### Locating the thickness of a film with (110) faces at which K2PtCl6 (Fm-3m) attains a given electron affinity

Calculations with PBEsol in VASP are used to locate the thickness of a film with (110) faces at which the electron affinity of K2PtCl6 (Fm-3m) reaches 4.856 eV to within 0.030 eV. Runs are limited to 3.4, 6.9, 10.3 and 13.7 Å, and no intermediate settings are available.

Starting at 13.7 Å, we obtain 5.172 eV. A value that is too high at the outermost setting leaves only one direction for the search. The next run therefore used 6.9 Å, and the value obtained was 4.862 eV. With this, the target of 4.856 eV is met within the tolerance, and the search stops here.